Selecting from crystals that contain gallium by Debye temperature

The workflow calculates the Debye temperature of 11 crystals that contain gallium, one at a time. It stops when a result lies within 7 K of 405 K. The calculations use PET-OMat-S in UPET.

The following table lists the mean atomic mass of the candidates, which is already known.

| candidate | mean atomic mass (u) |
|---|---|
| GaBSbAs (Pmm2) | 69 |
| AlGaIn2N4 (P-42m) | 48 |
| Al2GaInSb4 (Cm) | 91 |
| AlGa6InSb8 (F-43m) | 96 |
| AlGa4Sb2As3 (R3m) | 77 |
| SrGaSi (Pmma) | 62 |
| Ga7As2P3N2 (Imm2) | 54 |
| Ga7Sb4P3 (R3m) | 76 |
| AlGa4InAs5P (Cm) | 69 |
| GaIn3Hg2Se8 (C2) | 103 |
| GaAlAs2 (P3m1) | 62 |

Among crystals that contain gallium, a higher mean atomic mass mostly goes with a lower Debye temperature. The search uses this to choose the next candidate.

The search begins with AlGaIn2N4, which gives a Debye temperature of 516 K. The result lies above the target. The search moves to a higher mean atomic mass. The next candidate is GaBSbAs, with 69 u. It yields 325 K. The value falls short of the target. A crystal with a lower mean atomic mass is chosen next: Ga7As2P3N2, at 54 u. It gives 410 K. The target of 405 K is met by this crystal. The search stops after three runs.